Finding a target density among crystals of space group P-6m2 that contain sulfur

This section looks for a density of 6.25 g/cm³, within 0.20 g/cm³, among 11 crystals of space group P-6m2 that contain sulfur. We compute the density of each candidate separately, with PBE in VASP. The known mean atomic mass of the candidates is as follows.

<table>
<tr><th>candidate</th><th>mean atomic mass (u)</th></tr>
<tr><td>Hf3S5</td><td>87.0</td></tr>
<tr><td>Ti2SeS</td><td>51.7</td></tr>
<tr><td>Hf2SnS3</td><td>95.3</td></tr>
<tr><td>NdBi2S3</td><td>109.7</td></tr>
<tr><td>ZrGa2S2</td><td>59.0</td></tr>
<tr><td>Sc5S</td><td>42.8</td></tr>
<tr><td>MgS3</td><td>30.1</td></tr>
<tr><td>InAgS</td><td>84.9</td></tr>
<tr><td>Nb2WS2</td><td>86.8</td></tr>
<tr><td>ZnCd4S</td><td>91.2</td></tr>
<tr><td>PtSeS4</td><td>67.0</td></tr>
</table>

Earlier work on crystals of space group P-6m2 that contain sulfur shows a trend. A higher mean atomic mass mostly comes with a higher density. The next candidate is chosen with this in mind.

First comes ZrGa2S2. Its result is 4.89 g/cm³. This is too low. So a crystal with a higher mean atomic mass is next: InAgS, with a mean atomic mass of 84.9 u. It gives 5.87 g/cm³. The last two results suggest, on a straight line, a mean atomic mass of about 94.9 u. So Hf2SnS3 comes next, with 95.3 u. It gives 8.31 g/cm³. The last two results define a straight line. It meets the target at a mean atomic mass of about 86.5 u. Nb2WS2, at 86.8 u, is nearest among those left. It yields 6.45 g/cm³. This is the crystal that was looked for. The search took four runs.